### A chosen effective hole mass sought among crystals that contain nitrogen

A crystal with an effective hole mass of 0.39 mₑ, within 0.02 mₑ, was sought among 13 crystals that contain nitrogen. The effective hole mass was calculated for one candidate after another with SCAN in VASP.

The band gap of each candidate is known from earlier calculations and is listed below.

```
candidate          band gap (eV)
YScInN3 (I4mm)              1.07
YSc3InN5 (Imm2)             0.98
AlIn5N6 (P31m)              0.58
Al3BN4 (Cm)                 4.53
GaBN2 (R3m)                 3.34
Al2BN3 (P3m1)               4.98
InB2PN2 (P3m1)              0.63
GaAl3N4 (Cm)                4.09
ScAl2Ga2N5 (R3m)            2.97
ScIn5N6 (P31m)              0.93
ScBN2 (P-4m2)               0.99
InAlN2 (P-6m2)              1.09
Sr6BiSbN2 (Fm-3m)           0.48
```

In the search, use was made of earlier results for crystals that contain nitrogen, which show that a larger effective hole mass is mostly found together with a larger band gap. First, AlIn5N6 was calculated, with a result of 0.23 mₑ. Too low a result was obtained, and the next candidate, InAlN2, was picked for its larger band gap of 1.09 eV. Its result is 0.59 mₑ. A linear estimate from the last two results places the target at a band gap of about 0.81 eV. The nearest remaining candidate is ScIn5N6, at 0.93 eV, which gave 0.41 mₑ. The search ended with ScIn5N6: its value of 0.41 mₑ meets the target, after three runs.